Matching a target minimum direct gap within crystals that contain silicon

Which of these 12 crystals that contain silicon reaches a minimum direct gap of 5.52 eV (within 0.20 eV)? We check one candidate after another with HSEsol calculations in the unnamed plane-wave code. The crystal structures had been relaxed with PBE before these calculations.

Here are the candidates with their known mean atomic mass:

| candidate | mean atomic mass (u) |
|---|---|
| Si3Sn (R3m) | 50.7 |
| SnSiO4 (P-42_1m) | 35.1 |
| SiGe5N8 (Pm) | 35.9 |
| Sr3SiSe (P3m1) | 74.0 |
| Mg2SiSnO6 (R3) | 29.1 |
| SiGe3 (R-3m) | 61.5 |
| SiGe (R-3m) | 50.4 |
| Si3Ge3N8 (P-6) | 29.6 |
| Si5GeN8 (Pm) | 23.2 |
| HfSiO4 (P-3m1) | 45.1 |
| Zr3Si3N8 (P-6) | 33.6 |
| SiGe3 (P2/m) | 61.5 |

To choose among the candidates, we lean on earlier results for crystals that contain silicon. In those, a higher mean atomic mass mostly came with a smaller minimum direct gap.

First up is Mg2SiSnO6, with a minimum direct gap of 5.06 eV. To bring the value up, we choose a crystal with a lower mean atomic mass, namely Si5GeN8 (23.2 u). The result is 5.51 eV. So this crystal matches within the tolerance, and the search stops here.